Using r2SCAN in VASP, we looked for the share of Al replaced by Ga at which the density of Al2Au (antifluorite) comes to 9.666 g/cm³, allowing a deviation of 0.080 g/cm³. The available runs are restricted to 0, 37.5, 50, 75 and 100 %, and intermediate settings were not computed.

The first run, at 37.5 %, gives 8.605 g/cm³.

Since the value is too low and one run cannot tell which way to go, we checked 50 % as well and found 8.908 g/cm³.

The last two runs, joined by a straight line, suggest roughly 81 %, and the nearest setting we could use, 75 %, yields 9.443 g/cm³.

The last step helped but did not go far enough, so 100 %, further along, came next and gave 9.821 g/cm³.

No setting meets the tolerance. The target of 9.666 g/cm³ lies between the results at the neighbouring settings 75 % and 100 %, but neither is close enough. The nearest is 100 %, with 9.821 g/cm³, and a straight line between the two results reaches the target at about 90 %.